Searching crystals of four elements for a target volume per atom

Which of 9 crystals of four elements has a volume per atom of 11.99 Å³, within 0.50 Å³? Candidates are calculated one at a time with r2SCAN in the unnamed code. Candidates and their known mean atomic mass:

```
candidate           mean atomic mass (u)
Ca2Zn3Te3Se2 (R3m)                    82
Hf3SnPb2O9 (P-3m1)                    81
Al2GaAsP2 (Imm2)                      43
NbAlRhW (P4mm)                       102
Li4GeCO6 (C2)                         17
Zr2HfTiSe8 (I-42m)                    87
MgZnGe4O10 (Amm2)                     34
Al8NiCuW2 (P4/mmm)                    59
LaFeAsSe (P4/nmm)                     87
```

For crystals of four elements, past results show a higher mean atomic mass usually together with a larger volume per atom. Candidates are picked accordingly.

For Al2GaAsP2, the first candidate, the calculated volume per atom is 21.23 Å³.

Above target, so the next pick is Li4GeCO6, whose mean atomic mass, 17 u, is lower. Result: 9.76 Å³.

Since this falls short, a candidate with a higher mean atomic mass is chosen: MgZnGe4O10 (34 u), which returns 10.62 Å³.

Result of this search: none. From the three runs and the rule that steered them, the wanted crystal should have a mean atomic mass of at least 34 u and at most 43 u. Checking the untried candidates turned up none in that range. Of the results obtained, the closest was MgZnGe4O10's, 10.62 Å³.